**Determination of the pressure that yields a target lattice parameter c in Ca2ZrSnO6 (P4/mmm)**

The target is a lattice parameter c of 8.04 Å for Ca2ZrSnO6 (P4/mmm), within 0.01 Å. The corresponding pressure is located by a sequence of rigid-ion Morse calculations in LAMMPS. Runs can be performed at 0, 2.5, 5, 7.5 and 10 GPa and at no other settings.

Starting at 0 GPa, the calculation returns 8.12 Å. The current value is too high. It is known that pressure usually shortens the lattice parameters. The search therefore moves to 5 GPa, which yields 8.04 Å. With this result inside the tolerance, the search ends.